### Search over pressure for a target lattice parameter a in NiSi (Pnma)

The target is a lattice parameter a of 5.089 Å for NiSi (Pnma), within 0.002 Å. To find the pressure that gives it, runs with SevenNet-l3i5 in SevenNet were made. For this search, the permitted settings are 0, 1.5, 3, 4.5 and 6 GPa and no others.

With the first setting, 0 GPa, the value is 5.111 Å. Because pressure usually shortens the lattice parameters, a value that is too high calls for a move toward 1.5 GPa. The run there gives 5.100 Å.

According to a straight line through the last two runs, about 3.0 GPa should meet the target. The run at 3 GPa, the closest setting, gives 5.089 Å. This lies within the tolerance, and the search ends here.

For reference, the complete set of runs is tabulated here in chronological order.

```
pressure (GPa)  a (Å)
0               5.111
1.5             5.100
3               5.089
```